## Finding the pressure that gives Lu3YNi4Sb4 (P-43m) a target volume per atom

The search looks for the pressure that brings the volume per atom of Lu3YNi4Sb4 (P-43m) to 18.689 Å³ within 0.090 Å³, using r2SCAN+rVV10 calculations in the unnamed plane-wave code. Runs are possible only at 0, 3, 6, 9 and 12 GPa.

A first run at 0 GPa yields 20.111 Å³. It is known that pressure lowers the volume per atom. As the value so far is too high, 6 GPa is chosen next and yields 19.128 Å³.

The linear estimate from the last two runs is about 8.7 GPa. The next run uses the nearest available setting, 9 GPa, and gives 18.720 Å³. Result at 9 GPa: 18.720 Å³. This meets the target, and the search ends after three runs.